This search looks for the thickness of a film with (0001) faces that gives Li3Ga2 (R-3m) a density of states near the Fermi level of 0.42 states/eV per atom, within 0.01 states/eV per atom. All runs use PBE in GPAW. Runs can only be done at the following settings: 4.6, 9.2, 13.8 and 18.4 Å.

The first run, at 4.6 Å, gives 0.52 states/eV per atom. The first run already used the setting at one end of the range, and the result came out too high. That leaves only the settings on one side, so the next run uses 9.2 Å, which gives 0.47 states/eV per atom.

The last step went the right way but not far enough, so we go further, to 13.8 Å. It gives 0.42 states/eV per atom. This falls inside the tolerance, so the search is finished.